The question is which of 13 crystals of 5 elements has a volume per atom of 20.95 Å³, within 0.50 Å³. We calculate the volume per atom with PBEsol in GPAW 26.7.0, one candidate at a time. We start with the mean atomic mass, which is known for all of them.

```
candidate	structure	mean atomic mass (u)
Ga2Ag2Te2SeS	P3m1	90
In2Sn2IBrO6	Fmmm	64
ZrHfTi2Si2Ge2	Pm	71
KNaTaNbO6	Pmmm	43
ZrTi2Ta2VC6	P3m1	56
AlGaIn2SeS3	Pm	63
Mn2Fe2Co10NiPd	I4/mmm	61
AlTlPt4P3I3	P3m1	124
CaZrSnPbO6	F-43m	55
Zn3Al3As2PS3	Cm	46
Ga4Tl4TeSe2S5	Pm	96
Sr3LaTaAl3O12	Amm2	43
Rb3Ge3I6BrCl2	Cm	92
```

Among crystals of 5 elements, a higher mean atomic mass has mostly gone with a larger volume per atom in earlier results, so we can use the mean atomic mass as a guide. We start with Rb3Ge3I6BrCl2, and its volume per atom comes out at 36.26 Å³. Too high. We go to a lower mean atomic mass and take KNaTaNbO6, whose mean atomic mass is 43 u. That gives 12.46 Å³. The linear estimate says a mean atomic mass of about 60 u. The best match left is Mn2Fe2Co10NiPd, with 61 u, and it comes out at 10.80 Å³. The rule of thumb doesn't hold for Mn2Fe2Co10NiPd: the result got further from the target, so other things matter besides the mean atomic mass. We're under the target, so the next candidate should have a higher mean atomic mass. Ga2Ag2Te2SeS has 90 u, and it comes out at 21.26 Å³. This result falls within the tolerance, which makes this crystal the one being looked for.